For PbTiO3 (P4mm), the strain along [110] under uniaxial stress giving a mean nearest-neighbour distance of 2.0085 Å within 0.0010 Å is sought through PBEsol calculations in VASP 6.6.1. Within this study, simulations are restricted to -1.6, -0.8, 0, +0.8 and +1.6 %.

A first calculation at 0 % returns 1.9991 Å.

Because stretching a crystal usually moves its atoms apart, a result that is too low points to +0.8 % as the next setting. This run gives 2.0042 Å.

Linear estimation from the last two points suggests about +1.47 %, so +1.6 % is run next, yielding 2.0087 Å.

The result agrees with the target of 2.0085 Å within the tolerance, and the search is complete.